**Search over biaxial strain in the (001) plane for a wanted density of GeO2 (rutile)**

Calculations with revTPSS in VASP 6.6.1 determine the biaxial strain in the (001) plane that brings the density of GeO2 (rutile) to 6.12 g/cm³ within 0.02 g/cm³. Runs are possible only at -2, -1, 0, +1 and +2 %.

Starting at 0 %, the result is 6.20 g/cm³.

Current value: too high. Because stretching a crystal usually lowers its density, the search moves to +1 % and obtains 6.12 g/cm³. That matches 6.12 g/cm³ within tolerance, and the search stops here, after two runs.